This section searches 11 crystals of space group Pmn2_1 for a band gap of 1.72 eV, within 0.10 eV. Each candidate is calculated in turn with PBE in GPAW 26.7.0. The crystal structures had been relaxed with PBEsol before these calculations.

For every candidate, the mean atomic mass is already known. It is given in the table below.

| candidate | mean atomic mass (u) |
|---|---|
| FeBiCl | 100.1 |
| In2TeS | 97.3 |
| MgCu2SiSe4 | 61.9 |
| ScNbSi2 | 48.5 |
| Si3Ge | 39.2 |
| LiCuCl2 | 35.3 |
| InPt2As | 145.0 |
| Zn3WN4 | 54.5 |
| GaHO2 | 25.7 |
| FeCoAs2 | 66.2 |
| NiPtGe | 108.8 |

Within crystals of space group Pmn2_1, the band gap is mostly smaller where the mean atomic mass is higher. This rule from earlier results directs the search.

The first run is for GaHO2. It gives 3.46 eV. The result is too high. So the search turns to a higher mean atomic mass. The choice is FeCoAs2, at 66.2 u. Its result is 0.00 eV. The straight line through the last two results points to a mean atomic mass of about 46.1 u. The next candidate is ScNbSi2, at 48.5 u. Its value is 0.00 eV. The target is higher than this. A lower mean atomic mass is needed. LiCuCl2, with 35.3 u, yields 1.71 eV. This value is close enough to the target. No further crystal is checked.